# Candidates from crystals of space group P2_1 for a required band gap

Using r2SCAN+D3(BJ)-ATM in the unnamed plane-wave code, calculate the band gap of 8 crystals of space group P2_1 one by one until one comes to 2.95 eV within 0.04 eV.

From previous calculations, the formation energy of each candidate is as follows.

```
candidate  formation energy (eV/atom)
SiGeN2O                        -1.268
H6C8S                          -0.062
TeH6C8                          0.023
H6SeC8                         -0.019
TiSiN2O                        -1.904
H6C8O                          -0.136
YTaO4                          -3.513
YNbO4                          -3.392
```

Within crystals of space group P2_1, earlier results suggest that a higher formation energy mostly means a smaller band gap. Candidates picked with that in mind.

1. First candidate: H6SeC8, band gap 2.63 eV.
2. The value is too low, so the next pick has a lower formation energy. SiGeN2O, with -1.268 eV/atom, gives 4.51 eV.
3. From a linear estimate the target should lie at a formation energy of about -0.232 eV/atom. The nearest candidate still untried is H6C8O, at -0.136 eV/atom, which gives 2.97 eV.

This is the crystal sought (target 2.95 eV). Search stopped after three runs.